Which share of Nb replaced by Ta yields a mean nearest-neighbour distance of 1.9130 Å (within 0.0010 Å) for LiNbO3 (R3c)? We answer with r2SCAN calculations in VASP. Only 0, 25, 50, 75 and 100 % are available as settings for the runs.

We begin with 50 %. The result is 1.9268 Å.

That is too high, and one run does not show which way to go, so we try 0 %. It gives 1.9132 Å. This matches the target 1.9130 Å within the tolerance, so no further run is needed. The search uses two runs.